Target for this search: a c-axis product of resistivity and mean free path of 6.72 ×10⁻¹⁶ Ω m² for Al2Cu (I4/mcm), within 0.01 ×10⁻¹⁶ Ω m², set by choosing the pressure. The runs are done with PBEsol in VASP. The available settings are 0, 3, 6 and 9 GPa, and runs at settings in between are not possible.

A first run at 0 GPa comes out at 6.76 ×10⁻¹⁶ Ω m².

Starting from an end setting gave a result that is too high. The search therefore proceeds in the one direction left open, to 6 GPa, where the result is 6.69 ×10⁻¹⁶ Ω m².

Using a straight line through the two latest results gives about 3.4 GPa, and the run at 3 GPa, the nearest setting, gives 6.73 ×10⁻¹⁶ Ω m².

That is close enough to 6.72 ×10⁻¹⁶ Ω m², and the search stops after three runs.